Search for the strain along [100] under uniaxial stress that gives Hf3SnO8 (Pmm2) a target volume per atom

At which strain along [100] under uniaxial stress does Hf3SnO8 (Pmm2) have a volume per atom of 11.45 Å³? A deviation of up to 0.01 Å³ is accepted. The search uses PBE calculations run in VASP. Calculations can be performed at -2, -1, 0, +1 and +2 % and at no other setting.

Run 1: +2 %. Result: 11.51 Å³. The current value is too high. It is known that stretching a crystal usually gives it more volume. The next setting is chosen on that basis. The run uses +1 %. It gives 11.48 Å³. A straight line through the last two runs reaches the target at about 0.0 %. The nearest available setting is 0 %. It gives 11.45 Å³. This lies within the tolerance. The search ends after three runs.